The task for RbMg2AsSe (I-4m2) is to find the biaxial strain in the (001) plane that brings its minimum direct gap to 0.699 eV, within 0.007 eV, using LDA (VWN) calculations in FLEUR. No relaxation was part of these runs. The structures had already been relaxed with PBEsol. We can run at -1.5, -1, -0.5 and 0 %, with nothing in between.

The search starts at -0.5 %, which gives 0.647 eV.

Below target so far. To find out which way to go, the next run is at 0 % and gives 0.599 eV.

From the last two runs, a linear estimate gives roughly -1.04 %. The closest setting that can be run is -1 %, and it yields 0.695 eV.

Close enough to 0.699 eV. Done after three runs.